### Finding the pressure that gives ZrPCl (P-4m2) a target density

The target is a density of 4.26 g/cm³ (within 0.01 g/cm³) for ZrPCl (P-4m2). Calculations with PBEsol in GPAW locate the required pressure. Runs are available at 0, 0.5, 1 and 2 GPa and at no intermediate values.

Starting from 0.5 GPa, the result is 4.23 g/cm³.

Physical reasoning sets the next step: pressure raises the density. As the value is too low, the search continues at 2 GPa and obtains 4.30 g/cm³.

Next comes 1 GPa, the setting closest to the linear estimate of about 1.14 GPa. It gives 4.26 g/cm³.

Since this matches the target of 4.26 g/cm³ within the tolerance, no further runs are needed.